The aim was to find the biaxial strain in the (001) plane at which the band gap of Mg2Zn3CdO6 (Pmmm) reached 1.186 eV within 0.005 eV. This was determined from revPBE calculations in SIESTA 5.4.2. These calculations were performed on structures previously relaxed with r2SCAN. The grid of settings comprised -1.6, -0.8, 0, +0.8 and +1.6 % only.

The first run, at 0 %, gave 1.169 eV. A second run was needed to determine the direction, because the value was too low. At +0.8 % it gave 1.114 eV. The last step had moved in the wrong direction, so the next run was made on the other side, at −0.8 %. It gave 1.196 eV. The search ended without a suitable setting. The results for the neighbouring settings −0.8 % and 0 % bracketed the target of 1.186 eV, yet both lay outside the tolerance. Of the two, −0.8 % came closest, giving 1.196 eV, and a straight line between them reached the target at roughly −0.50 %.